### Which pressure gives BeO (wurtzite) the band gap we want?

Here the task is to tune the pressure until the band gap of BeO (wurtzite) is 7.49 eV, within 0.04 eV. The runs are done with PBEsol in VASP. Keep in mind that runs exist for 0, 5, 10 and 20 GPa only.

The calculation at 5 GPa comes out at 7.70 eV.

This value is above the target. With only one point, the direction is not yet clear, so we try 0 GPa next and get 7.47 eV. That is close enough to the target of 7.49 eV, and we stop after two runs.